Among 12 films that contain germanium, one is sought whose ionisation energy equals 5.009 eV to within 0.100 eV. Candidates are calculated in turn with PBE, using GPAW. The band gap of each candidate, known from earlier calculations, is listed in the table below.

```
candidate	crystal structure	film	band gap (eV)
Sc2GeTe3Se(010)	Imm2	5.9 Å	0.534
Mg2Ge(111)	antifluorite	7.4 Å	0.678
KNaGeF6(110)	F-43m	11.7 Å	5.247
Si3Ge2(001)	C2/m	5.4 Å, H-capped	2.114
GeSn2Te2Se(010)	P2_1/m	8.7 Å	0.590
GeSnO4(001)	P2_1/c	7.5 Å	0.836
SiGe5(100)	Imm2	4.0 Å, H-capped	1.878
SiGeN2O(100)	P2_1	9.7 Å	2.700
Si6GeC(11-20)	P3m1	9.2 Å	0.417
MgGeO3(001)	C2/m	11.9 Å	2.435
GeSe2(110)	I-42d	12.9 Å	1.450
Si2GeC(11-20)	P3m1	8.7 Å	0.000
```

Within films that contain germanium, earlier calculations show that a higher ionisation energy mostly accompanies a larger band gap. Candidates are chosen with this in mind. The search begins with MgGeO3(001). Its ionisation energy is calculated to be 7.173 eV. A smaller band gap is called for, as the last value was too high. For Si6GeC(11-20), with a band gap of 0.417 eV, the calculation gives 4.933 eV. Since this result is within the tolerance, the crystal in question is the one looked for.